The question was which of 12 crystals of space group I4/mmm has a density of 22.3 g/cm³, within 0.6 g/cm³. The density was calculated with LDA in VASP, for one candidate at a time.

The following table lists the mean atomic mass of each candidate, as already known:

```json
[
  {"candidate": "Rb", "mean atomic mass (u)": 85},
  {"candidate": "SnBi3", "mean atomic mass (u)": 186},
  {"candidate": "Be3Pd", "mean atomic mass (u)": 33},
  {"candidate": "LaPd2", "mean atomic mass (u)": 117},
  {"candidate": "WB2", "mean atomic mass (u)": 68},
  {"candidate": "MoGe2", "mean atomic mass (u)": 80},
  {"candidate": "YPd2P2", "mean atomic mass (u)": 73},
  {"candidate": "MnAu2", "mean atomic mass (u)": 150},
  {"candidate": "BaZn2As2", "mean atomic mass (u)": 84},
  {"candidate": "Ir", "mean atomic mass (u)": 192},
  {"candidate": "YIr2Si2", "mean atomic mass (u)": 106},
  {"candidate": "Ca", "mean atomic mass (u)": 40}
]
```

Earlier results for crystals of space group I4/mmm show that those with a higher mean atomic mass mostly have a higher density, and this was used to guide the choice of candidates.

The first candidate taken was LaPd2, and its density came out as 8.9 g/cm³. Too low, so the search moved to a higher mean atomic mass, choosing Ir at 192 u. It gave 22.6 g/cm³. This crystal is therefore the one that was looked for, and the search was ended there.